Goal: among 10 crystals of two elements, find one with a maximum zone-centre phonon frequency without LO shift of 292.57 cm⁻¹ within 10.00 cm⁻¹. Each candidate is calculated in turn with PBEsol using the unnamed code. Already known for every candidate is its mean atomic mass, given here.

\begin{tabular}{lrr}
\hline
candidate & structure & mean atomic mass (u) \\
\hline
TiSe2 & rutile & 68.6 \\
CuIr & P4/mmm & 127.9 \\
RuS2 & Pa-3 & 55.1 \\
Ge3C5 & P-43m & 34.7 \\
AuSn & NiAs type & 157.8 \\
NbCu2 & Immm & 73.3 \\
TaS & NiAs type & 106.5 \\
ZnTe & P6\_3mc & 96.5 \\
VSi3 & I4/mmm & 33.8 \\
Si2Ge & Fddd & 42.9 \\
\hline
\end{tabular}

Earlier results for crystals of two elements show that those with a higher mean atomic mass mostly have a lower maximum zone-centre phonon frequency without LO shift. This guides the choice.

Starting with RuS2 gives 438.54 cm⁻¹. Too high. Turning to a higher mean atomic mass, the next candidate is ZnTe (96.5 u), which gives 201.02 cm⁻¹. Drawing a straight line through the last two points suggests a mean atomic mass of roughly 80.5 u, so NbCu2 (73.3 u) is next. It gives 231.53 cm⁻¹. That is too low, so a crystal with a lower mean atomic mass is next: TiSe2, whose mean atomic mass is 68.6 u. It gives 321.30 cm⁻¹. No untried candidate has a mean atomic mass between 68.6 u and 73.3 u, which is where the results so far and the search rule place the wanted crystal. The search therefore stops here. Of all results, the one for TiSe2 came closest, with 321.30 cm⁻¹.